We look for the strain along [010] under uniaxial stress at which Ga4In4Se7S (Pm) has a volume per atom of 26.263 Å³, within 0.030 Å³, and run r2SCAN+D3(BJ) calculations in VASP 6.6.1 to find it. Runs exist only at the following settings: -2.4, -1.2, 0, +1.2 and +2.4 %.

The first run, at 0 %, gives 26.600 Å³. The current value is too high, and stretching a crystal usually gives it more volume. The search therefore continues with -1.2 %, where it finds 26.439 Å³. Drawing a straight line through the last two results, we expect the target at about -2.5 %. The run at -2.4 %, the nearest option, yields 26.269 Å³. The result is close enough to the target, and no further run is needed.